Matching a target in-plane stress of C (P6_3/mmc) through adjustment of the biaxial strain in the (0001) plane

At which biaxial strain in the (0001) plane does the in-plane stress of C (P6_3/mmc) come to −13.57 GPa, within a tolerance of 1.00 GPa? Calculations with rev-vdW-DF2, carried out in Quantum ESPRESSO 7.5, are used to answer this. Runs were possible at -1, -0.5, +0.5 and +1 % only, and the discussion below is confined to these settings.

As a starting point, the calculation at −0.5 % gives −6.36 GPa. At −1 %, the calculation gives −13.07 GPa. This setting was selected because the preceding value was too high and because more stretching needs more tensile stress. The deviation from the target is within the tolerance. The search is accordingly complete after two runs.